The task here is to find, among 9 crystals of space group P4/mmm, a crystal whose volume per atom is 12.7 Å³ within 0.8 Å³. Each candidate is calculated in turn with PBEsol+D3(BJ) in GPAW. The mean atomic mass of each candidate is already known and is listed in the table below.

| candidate | mean atomic mass (u) |
|---|---|
| SrLiO2 | 31.64 |
| CdSnSe2 | 97.27 |
| CaCdO2 | 46.12 |
| CdSnTe2 | 121.58 |
| GaInN2 | 53.14 |
| Cs2BrCl | 95.29 |
| MgZnO2 | 30.42 |
| GaInTe2 | 109.94 |
| Sr2TeS | 83.72 |

For crystals of space group P4/mmm, earlier results indicate that the volume per atom is mostly larger where the mean atomic mass is higher. The choice of candidates follows this trend.

Our first calculation is for Cs2BrCl, and the result is 34.0 Å³.

Since the value is too high, we choose MgZnO2, which has a lower mean atomic mass of 30.42 u. The calculation yields 9.3 Å³.

From a straight line through the two latest results, the target should be near a mean atomic mass of 39.35 u. The nearest candidate left is CaCdO2, at 46.12 u, with a result of 12.9 Å³.

This value lies within the tolerance of the target, so this crystal is the one we were looking for.